### Searching crystals of space group P4mm for a wanted shear modulus

To find which of 11 crystals of space group P4mm has a shear modulus of 51 GPa, within 2 GPa, we run MACE-MPA-0 calculations in MACE 0.3.16 on one candidate at a time.

Earlier calculations give the volume per atom of each candidate:

| candidate | volume per atom (Å³) |
|---|---|
| LaLuCu2Te2O2 | 19.592 |
| TiAlCuRh | 14.038 |
| TiAlCu2 | 13.951 |
| HfTiZnPd | 17.116 |
| NiPd2PtSi4 | 13.672 |
| SrTiRu2Si2 | 20.060 |
| Al2CoPt3 | 14.042 |
| MnFeCoPt | 13.245 |
| FeNi4Pd2Pt | 12.914 |
| LiTi4CuAg2 | 16.728 |
| ZnCo3PdPt3 | 13.739 |

For crystals of space group P4mm, earlier results suggest that the shear modulus is mostly lower when the volume per atom is larger. We let this guide the search. The calculation for LaLuCu2Te2O2, the first candidate, gives 16 GPa. The result is below the target, so we move to a smaller volume per atom. The crystal LiTi4CuAg2, at 16.728 Å³, gives 30 GPa. Too low. We pick a crystal with a smaller volume per atom, Al2CoPt3 (14.042 Å³), and get 50 GPa. That matches 51 GPa closely enough, and we have found our crystal.